At which strain along [100] under uniaxial stress does the mean nearest-neighbour distance of MnFeNiPt (Pmmm) come to 2.5821 Å, within 0.0020 Å? Calculations with SevenNet-l3i5, run in SevenNet, are used to settle this. Runs are possible only at the following settings: 0, +0.8, +1.6 and +2.4 %.

Starting at 0 %, the workflow obtains 2.5993 Å.
With the starting setting at the edge of what is available and its result above the target, the search can only proceed in one direction. It moves to +1.6 %, where the calculation returns 2.5778 Å.
The results at 0 % and +1.6 % lie on opposite sides of the target. The run at +0.8 %, placed between them, returns 2.5881 Å.
No available setting meets the tolerance. The target of 2.5821 Å lies between the results of the neighbouring settings +0.8 % and +1.6 %, but both miss it by too much. Of the two, +1.6 % comes closest with 2.5778 Å, and linear interpolation places the target at roughly +1.27 %.